Goal: find the share of Ba replaced by Sr at which the refractive index of Ba2HN (P-3m1) reaches 2.67, within 0.02. Calculated with PBEsol in VASP. Settings are limited to 0, 33.3, 50, 83.3 and 100 %. Other values cannot be run.

First run at 0 %: 2.80. Too high at the first run, which sat at the edge of the settings. So we can only go one way. The next run uses 33.3 %. Result: 2.72. A line through the last two points hits the target near 54 %. Closest option is 50 %. Got 2.67. This meets the target of 2.67. Done after three runs.